The search covers 9 crystals that contain carbon. Target: a mean nearest-neighbour distance of 2.0510 Å, within 0.0200 Å. Each candidate is calculated in turn, with PBE in Quantum ESPRESSO. Below, each candidate appears with its known mean atomic mass.

```
candidate,structure,mean atomic mass (u)
Hf2NbMoC4,R3m,74
RuCS,Pmn2_1,48
W4CS,I-4m2,130
TaNbSiC,R3m,78
La3InC,Pm-3m,109
HfTi2C3,I4/mmm,52
FeBC,P6_3mc,26
TaMoC2,R-3m,75
Ag4Te6CO,P-62m,102
```

Earlier results for crystals that contain carbon show a trend. Those with a higher mean atomic mass mostly have a larger mean nearest-neighbour distance. This guides the choice. First up: RuCS, with a calculated mean nearest-neighbour distance of 1.8684 Å. This undershoots. The search turns to Hf2NbMoC4, whose mean atomic mass is higher at 74 u. The result is 2.2544 Å. By a linear estimate, the target lies near a mean atomic mass of 60 u. The next candidate is HfTi2C3 (52 u), the closest left. It gives 2.1543 Å. The search ends without a match. Based on the results so far and the rule that guided the search, the wanted crystal should have a mean atomic mass between 48 u and 52 u. No untried candidate falls in that range. The closest result was that of HfTi2C3, at 2.1543 Å.